## Identification of a crystal with a given minimum direct gap among crystals of three elements

Among 10 crystals of three elements, we seek a crystal whose minimum direct gap equals 2.10 eV to within 0.06 eV. Candidates are calculated one after the other with vdW-DF-C09, using SIESTA. All calculations use structures relaxed beforehand with r2SCAN+D3(BJ). Known values of the mean atomic mass for the candidates are as follows.

```
candidate         mean atomic mass (u)
Sn2Se3S (P2/m)                    84.4
WMo3S8 (Pmm2)                     60.7
AlB3N4 (Imm2)                     14.4
Zr3TiSe8 (Pmm2)                   79.4
Zr3Se2S4 (P-1)                    62.2
AlB7N8 (Cm)                       13.4
TiPtS4 (P2/m)                     61.9
Ga2SeS (R3m)                      62.6
W2TeS3 (Pmc2_1)                   98.6
ZrHf4Se10 (C2/m)                 106.3
```

The selection relies on a trend found earlier for crystals of three elements: a higher mean atomic mass mostly accompanies a smaller minimum direct gap.

The first calculation, for TiPtS4, yields a minimum direct gap of 0.57 eV.

Since the value is too low, the search moves to a lower mean atomic mass and takes AlB7N8 (13.4 u), which yields 2.10 eV.

This is the crystal that was looked for, and the search stops here.